**Search for a given density of states near the Fermi level among crystals that contain tantalum**

The question addressed here is which of 15 crystals that contain tantalum has a density of states near the Fermi level of 0.70 states/eV per atom, within 0.02 states/eV per atom. The density of states near the Fermi level is calculated for one candidate at a time with r2SCAN+SOC in the unnamed code. The calculations rest on crystal structures obtained beforehand by relaxation with PBEsol.

The mean atomic mass of each candidate is already known and is listed in the following table.

```
candidate   structure  mean atomic mass (u)
TaWSi4           Cmmm                    80
TiTaSi4          Amm2                    57
ZrTaW2           P2/m                   160
Ta2Mo2AsP3         Cm                    90
Ta2WN3          P-62m                    98
TaSi3C4          P3m1                    39
ScTaC2           R-3m                    62
TaNbC2          P-3m1                    74
TiTaRu2        P4/mmm                   108
TaAl6W           C2/m                    66
TiTa2Nb2N5       C2/m                    67
TaNbW2           P2/m                   160
Ta2RuW         P4/mmm                   162
Ta2C             R-3m                   125
TaNbAsP          Imm2                    95
```

For crystals that contain tantalum, the mean atomic mass and the density of states near the Fermi level have been found to rise together in most cases, which informs the selection of the next candidate.

The first calculation concerns TaSi3C4 and yields a density of states near the Fermi level of 0.28 states/eV per atom. Since the value falls short of the target, the search turns to a crystal with a higher mean atomic mass, namely TiTaRu2 (108 u). The result is 0.70 states/eV per atom. This crystal is therefore the one sought, and the search concludes.